Matching a required minimum direct gap of AlGaIn4N6 (Cm) through the strain along [100] under uniaxial stress

For AlGaIn4N6 (Cm), the strain along [100] under uniaxial stress was varied to bring the minimum direct gap to 1.59 eV, within 0.01 eV. Each run was an HSE06@PBE calculation in GPAW. All crystals had first been relaxed with r2SCAN, and these structures were then used for the calculations. Runs were possible only at the settings -3.6, -2.4, -1.2 and 0 %, so the calculations were limited to these values.

A first run was made at -3.6 %. It gave 1.53 eV.

Since the first run had been at the end of the available settings and its value was too low, the remaining candidates all lay on one side. Running -1.2 % next gave 1.59 eV. This result was close enough to the target of 1.59 eV, and the search was stopped after two runs.